**A scan over the biaxial strain in its plane to reach a wanted film height for CaZnCl4 (single layer)**

This search asks which biaxial strain in its plane gives CaZnCl4 (single layer) a film height of 2.800 Å, within 0.007 Å. The calculations are done with PET-OMat-S in UPET. Runs can be done at 0, +0.75, +1.5 and +3 %, but not at any setting in between or beyond.

We start at +1.5 % and get 2.767 Å. Since the result is too low and the direction is not yet known, we make a second run at +0.75 %. The result is 2.800 Å. That falls close enough to 2.800 Å, and the search is done.